### Finding the strain along [110] under uniaxial stress that gives PbCl2 (fluorite) a chosen volume per atom

Our task concerns PbCl2 (fluorite). We look for the strain along [110] under uniaxial stress at which its volume per atom is 29.127 Å³, within 0.020 Å³. The calculations use PBE and run in GPAW. Only the following settings can be chosen for a run: -3, -1.5, 0, +1.5 and +3 %.

Let us start with 0 %. The result is 29.279 Å³.
The current value is too high. Here the physics helps, since stretching a crystal usually gives it more volume. The next setting is therefore -3 %. It gives 29.115 Å³.
This is within the tolerance. So the search stops here.
Interpolating between our results gives a more precise estimate. The value 29.127 Å³ would be reached at roughly -2.78 %.